The task is to find a crystal with a longitudinal speed of sound of 4.280 km/s, within 0.080 km/s. There are 10 crystals of space group P4/mmm to choose from. We calculate them one by one with PET-OMat-S in UPET 0.3.1.

Earlier calculations give the volume per atom of each candidate. The table below lists them.

```
candidate,volume per atom (Å³)
ZrTiPb2O6,13.58
FeNi2Pd,12.29
CdCoO2,12.03
FeCo2Cu,11.29
Co2AuSn,14.69
MnAl2W,14.52
Al2CuRu,13.42
In4AgAu,25.22
ZrHfSiC,16.13
VCoSi2,11.83
```

Among crystals of space group P4/mmm, a larger volume per atom mostly goes with a lower longitudinal speed of sound. Earlier results show this. It guides our choice.

First we calculate In4AgAu. Its longitudinal speed of sound is 2.873 km/s.

This lies below the target. So we move to a smaller volume per atom. Co2AuSn has 14.69 Å³ and gives 4.287 km/s.

It is within the tolerance, so the search ends with this crystal.